Using GPAW 26.7.0 with GLLB-SC, we determined which strain along [11-20] under uniaxial stress brings the minimum direct gap of AlN (wurtzite) to 6.37 eV, allowing a deviation of 0.01 eV. The structures employed here were taken from earlier relaxations performed with PBEsol. Runs are available at 0, +0.8, +1.6 and +2.4 % and at no other settings.

Starting at +1.6 %, we obtain 6.30 eV.

The value is too low. A further run at 0 % was needed to determine the direction of the trend, and gives 6.45 eV.

From the last two runs, a linear estimate puts the target at approximately +0.85 %. At +0.8 %, the closest available setting, the value is 6.37 eV.

This meets the target within the tolerance, and the search is therefore complete.